At which pressure does MgZnAl4O8 (F-43m) reach a lattice parameter a of 8.169 Å, within 0.010 Å? We settle this with PBE calculations done in VASP 6.6.1. The calculations can be done at 0, 5, 10 and 20 GPa and at no other settings.

The first run, at 20 GPa, gives 7.932 Å.

Our current value was too low. Physics helps here: pressure usually shortens the lattice parameters. That fixes the side of the next setting, 5 GPa, and the run there gave 8.102 Å.

A straight line through the last two runs reaches the target at about -0.9 GPa. The nearest setting available is 0 GPa, and it gives 8.172 Å.

The value is within the tolerance, and we stopped the search at this point, after three runs in total.